## Selecting from crystals that contain strontium by target bulk modulus

Calculations with LDA in GPAW are run on one candidate at a time to find which of 12 crystals that contain strontium has a bulk modulus of 122.83 GPa, within 4.00 GPa. The formation energy of each candidate, from earlier calculations, is listed below.

| candidate | formation energy (eV/atom) |
|---|---|
| SrO (rock salt) | −3.07 |
| Sr2Hg (I4/mmm) | −0.45 |
| BaSrTiSnO6 (F-43m) | −3.04 |
| SrCdO2 (R-3m) | −2.16 |
| SrCaFe4As4 (Cmmm) | −0.66 |
| Ba3SrLi4P4 (C2/m) | −0.98 |
| SrCaRu4P4 (Cmmm) | −0.97 |
| BaSrLi2P2 (Imm2) | −1.00 |
| BaSr3Li4P4 (C2/m) | −1.02 |
| SrCu2Se2 (I4/mmm) | −0.85 |
| Sr2ZrPbO6 (P4/mmm) | −2.81 |
| SrBi3 (Cu3Au type) | −0.51 |

For crystals that contain strontium, earlier data link a higher formation energy to a lower bulk modulus in most cases, and this steers the selection.

First comes SrBi3. Its bulk modulus is 52.42 GPa. As the value is below the target, SrCdO2 is chosen next for its lower formation energy of −2.16 eV/atom. It yields 122.72 GPa. Close enough to 122.83 GPa, so this crystal is the one looked for.